**Required biaxial strain in the (0001) plane for a given density of Hf2Ta2NbC5 (R-3m)**

This memo records a search for the biaxial strain in the (0001) plane at which Hf2Ta2NbC5 (R-3m) reaches a density of 12.60 g/cm³, give or take 0.03 g/cm³. All runs use PBEsol in Quantum ESPRESSO 7.5. Runs are available only at -2, -1, 0, +1 and +2 %.

Starting point: 0 %, with a result of 12.66 g/cm³. The value so far is too high. Since stretching a crystal usually lowers its density, I moved to +2 %, which gave 12.32 g/cm³. The results at 0 % and +2 % lie on either side of the target, so the next setting is +1 %. It yields 12.49 g/cm³. The search ends without a match. Between the neighbouring settings 0 % and +1 % the result crosses 12.60 g/cm³, but neither run is within tolerance. I record 0 % as the closest, with 12.66 g/cm³, and estimate by straight-line interpolation that 12.60 g/cm³ would be reached at about +0.4 %.